We wish to determine the biaxial strain in the plane normal to [111] for which LiCl (rock salt) has a pressure of 0.75 GPa, allowing a tolerance of 0.10 GPa. Each trial is a calculation with PBEsol, carried out in the unnamed code. The search is restricted to the settings at which runs can be performed, namely -2.5, -2.08, -1.67, -1.25, -0.83, -0.42, +0.42, +0.83, +1.25, +1.67, +2.08 and +2.5 %.

The calculation at +0.42 %, our starting point, gives -0.21 GPa.

As the value found so far is too low and stretching a crystal lowers the pressure in it, the search continues with -2.5 %. The result at this setting is 1.45 GPa.

Drawing a straight line through the two most recent points, we expect the target at roughly -1.27 %. The closest setting we can use is -1.25 %. It gives 0.69 GPa.

This agrees with the target within the tolerance, and the search concludes.